The search looks for the biaxial strain in the (010) plane that brings the volume per atom of Ba2ZrTiO6 (Pmm2) to 14.40 Å³ within 0.01 Å³, using MACE-MPA-0 calculations in MACE. Runs are possible only at -0.5, 0, +0.5 and +1 %.

The first run, at 0 %, gives 14.50 Å³. The value is too high, and stretching a crystal usually gives it more volume. The next setting is therefore -0.5 %, with a result of 14.41 Å³. The result lies within the tolerance of the target, and the search stops after two runs.